This entry records a search over biaxial strain in the (100) plane for BiSbTe2Se (C2/m). The target is a volume per atom of 30.15 Å³, within 0.08 Å³, and each run is a PBE+D3(BJ) calculation in Quantum ESPRESSO. The available runs cover -3, -1.5, 0, +1.5 and +3 % and nothing in between.

Starting at +3 %, I obtain 31.38 Å³. At this point the value was too high, and it is known that stretching a crystal usually gives it more volume. Following that, I tried 0 %, which gave 30.58 Å³. The linear estimate from the last two points is −1.6 %. I take −1.5 % as the nearest available setting. It gives 30.18 Å³. That is close enough, so no further runs were needed.